**Target volume per atom for FeSi (P2_13): search over strain along [111] under uniaxial stress**

We search for the strain along [111] under uniaxial stress that brings the volume per atom of FeSi (P2_13) to 11.03 Å³, allowing 0.01 Å³, using SevenNet-0 in SevenNet. Calculations can be done at -1.6, -0.8, 0, +0.8 and +1.6 % only, which sets the resolution of the answer.

A first run at 0 % yields 11.00 Å³. The current result is too low, and stretching a crystal usually gives it more volume. The search accordingly continues with +0.8 % and obtains 11.03 Å³. That meets the target of 11.03 Å³ within the tolerance. The search ends after two runs.